Calculations with VASP at the rev-vdW-DF2 level were used to find the pressure for which the band gap of ScInAsCl (R3m) lies within 0.02 eV of 1.05 eV. I could run the calculations only at the following settings: 0, 2, 4 and 8 GPa.

I began at 2 GPa, which gave 1.18 eV. Too high a value and no indication of direction led to a second run, at 4 GPa, which yielded 1.06 eV. The result meets the target of 1.05 eV within the tolerance, which ended the search after two runs.